# Searching among crystals that contain manganese for a given maximum atomic spin moment

Which of 10 crystals that contain manganese has a maximum atomic spin moment of 3.62 μB, to within 0.06 μB? The maximum atomic spin moment is calculated with PBEsol in Quantum ESPRESSO, one candidate at a time. From earlier calculations, the mean nearest-neighbour distance of each candidate is already known, as listed below.

```
candidate,mean nearest-neighbour distance (Å)
CsMnSb (P4/nmm),3.0327
Na2VMn3O8 (R-3m),1.9701
Mn3Co5 (Im-3m),2.4305
MnHg (CsCl type),2.7986
Mn2CoSb (F-43m),2.5554
MnNi (P4/mmm),2.4783
MnCo4W3P4 (Pm),2.2496
Sr2MnCoO6 (P4/mmm),2.0330
Mn2FeCo (P4/mmm),2.4083
MnCoTe2 (P-3m1),2.6378
```

For crystals that contain manganese, earlier results indicate that the maximum atomic spin moment is mostly larger where the mean nearest-neighbour distance is larger. We let this steer the search.

The search opens with CsMnSb, which gives 3.81 μB. That is too high, so we turn to a crystal with a smaller mean nearest-neighbour distance: MnHg, whose mean nearest-neighbour distance is 2.7986 Å. It gives 3.72 μB. A straight line through the last two results puts the target at a mean nearest-neighbour distance of about 2.5385 Å. Of the candidates left, Mn2CoSb (2.5554 Å) comes nearest, and it gives 2.94 μB. The target has not been reached, and so the next choice is MnCoTe2, with a larger mean nearest-neighbour distance (2.6378 Å). This gives 3.38 μB. The search closes without a result. Both the rule used to choose candidates and the values computed so far point to a mean nearest-neighbour distance in the interval from 2.6378 Å to 2.7986 Å, and no candidate left untested lies in it. Of the crystals examined, MnHg came closest, at 3.72 μB.